Calculations with PBE, performed in the unnamed plane-wave code, were used to establish at which pressure the density of BaTiO3 (P4mm) came to 6.29 g/cm³ within a tolerance of 0.03 g/cm³. Runs were possible only at the following settings: -1, 0, 0.3, 0.7, 1.5, 3, 5, 7.5 and 10 GPa.

A first calculation was carried out at 0 GPa and gave 5.80 g/cm³. The current value was too low, and because pressure raises the density, the search turned to the side this implied. At 1.5 GPa the result was 5.89 g/cm³. A linear estimate put the target at approximately 8.17 GPa. The closest setting that could be used was 7.5 GPa, where the result was 6.18 g/cm³. A straight line through the last two results reached the target at about 9.78 GPa. The nearest available setting was 10 GPa, which gave 6.27 g/cm³. As this was within the tolerance, the search stopped at that point.